**Setting the volume per atom of C (diamond) by varying the share of C replaced by Ge**

At which share of C replaced by Ge does the volume per atom of C (diamond) reach 6.23 Å³, within 0.90 Å³? Runs with r2SCAN in VASP 6.6.1 answer this. Only the settings 0, 25, 62.5, 87.5 and 100 % are available for calculation, and no values in between can be run.

First, 87.5 %: the run gives 19.78 Å³. The value is too high. One run gives no direction, so the next run is at 25 %, giving 8.61 Å³. The last two runs, joined by a straight line, point to about 12 %. At 0 %, the nearest available setting, the result is 5.66 Å³. Since the result is within the tolerance, the search ends.